Among 13 crystals that contain chromium, we look for a shear modulus of 102.88 GPa, within 6.00 GPa, by computing one candidate at a time with PET-OMat-S in UPET.

For each candidate, the volume per atom is known from earlier calculations, as the following table shows.

\begin{tabular}{lr}
\hline
candidate & volume per atom (Å³) \\
\hline
CrIr3Si4 (R3) & 13.6 \\
CrMo5N6 (P-3m1) & 9.8 \\
MnCrNi2As2 (Pm) & 13.4 \\
TaCr5N6 (Cm) & 8.6 \\
Cr5Fe (Cmmm) & 11.5 \\
HfTiCrN3 (I4mm) & 10.2 \\
CrNiAs2 (P-3m1) & 15.0 \\
Cr2Al (I4/mmm) & 12.9 \\
CrFeN2 (P-4m2) & 9.9 \\
CrWMo6N8 (Pm) & 9.9 \\
Nb4CrCN4 (R3m) & 10.7 \\
CrRuN2 (P3m1) & 11.0 \\
CrMoTe2C2 (P2/m) & 16.7 \\
\hline
\end{tabular}

The choice of candidates follows a trend seen in earlier results for crystals that contain chromium. In these, a larger volume per atom usually comes with a lower shear modulus.

We start with CrMo5N6 and obtain a shear modulus of 199.26 GPa.

A larger volume per atom should lower the result, so we calculate CrIr3Si4, with 13.6 Å³, and find 47.27 GPa.

From a straight line through the two most recent results, the target corresponds to a volume per atom of about 12.2 Å³. The closest remaining crystal is Cr5Fe (11.5 Å³), with a result of 105.09 GPa.

With this result inside the tolerance, the search identifies this crystal and concludes after three runs.